We want a crystal with a formation energy of -0.49 eV/atom, within 0.07 eV/atom, from a list of 12 crystals of space group R-3m. Method: PBE, program: CP2K 2026.2, one candidate per run.

For guidance, the mean atomic mass of each candidate, already known:

```
candidate	mean atomic mass (u)
CuW	123.69
Ti2C	35.91
ZrTi6N7	34.03
Sr2N	63.08
Rb2Al2SO3	38.12
FePt	125.46
Ga2CO	41.86
LiAlTe2	72.28
AgAsSe2	85.18
RbLi6BiO6	30.86
CdSnTe2	121.58
SrZrAs2	82.17
```

Earlier work on crystals of space group R-3m suggests a rule of thumb: where the mean atomic mass is higher, the formation energy is mostly higher too. We follow it here.

Run 1 is AgAsSe2, and the formation energy comes out as -0.08 eV/atom.

Since the value exceeds the target, the next candidate is Sr2N, whose mean atomic mass is lower at 63.08 u. Its result is -0.54 eV/atom.

This one fits -0.49 eV/atom within the tolerance, so the search ends here after two runs.